### Selecting from point defects in crystals that contain silicon by substitution energy

Task: among 11 point defects in crystals that contain silicon, find one whose substitution energy is 2.061 eV, within 0.100 eV. Candidates are computed one after another. We use PBEsol in the unnamed code.

Each candidate's change in volume per atom was calculated before. The values are listed here.

```
candidate   crystal structure                      defect  change in volume (%)
RuSi                    P2_13  Tc-doped, cell of 32 atoms                  0.20
Hf3Si2                 P4/mbm  As-doped, cell of 30 atoms                  0.26
WMo2Si6                  C222  Ga-doped, cell of 36 atoms                  0.47
Y5Si3                P6_3/mcm  Sn-doped, cell of 32 atoms                  1.28
Fe11Si5                 Pm-3m  Co-doped, cell of 32 atoms                  0.12
Mo5Si3                 I4/mcm  Sb-doped, cell of 48 atoms                  1.43
CdCu2SiS4              Pmn2_1  Sb-doped, cell of 32 atoms                  3.39
SiGe4Sn5                  R3m  In-doped, cell of 30 atoms                 -0.44
MgCu2SiSe4             Pmn2_1  Ge-doped, cell of 32 atoms                  0.80
FeSi                CsCl type  As-doped, cell of 32 atoms                  1.46
Si6GeC5                  Pmm2  Ga-doped, cell of 48 atoms                  0.85
```

Earlier results for point defects in crystals that contain silicon show a pattern. Those with a larger change in volume per atom mostly have a higher substitution energy. This guides the choice. First candidate: Sb-doped CdCu2SiS4, with a substitution energy of 2.519 eV. Too high. The next candidate needs a smaller change in volume per atom. We take As-doped FeSi, at 1.46 %. The result is 2.129 eV. This crystal is the one we were looking for. The search ends.